Locating the share of N replaced by O that yields a desired lattice parameter c for Ge3N4 (P6_3/m)

For Ge3N4 (P6_3/m), we vary the share of N replaced by O until the lattice parameter c matches 3.0806 Å to within 0.0030 Å, calculated with r2SCAN in the unnamed plane-wave code. Runs can be carried out only at 0, 3.12, 6.25 and 12.5 %, with no intermediate settings.

At 3.12 %, the initial calculation yields 3.0938 Å. With the result above the target and only one point available, a run at 0 % tests the direction. It returns 3.0802 Å. This value falls inside the tolerance, which concludes the search. By interpolation, the setting for exactly 3.0806 Å is about 0.09 %.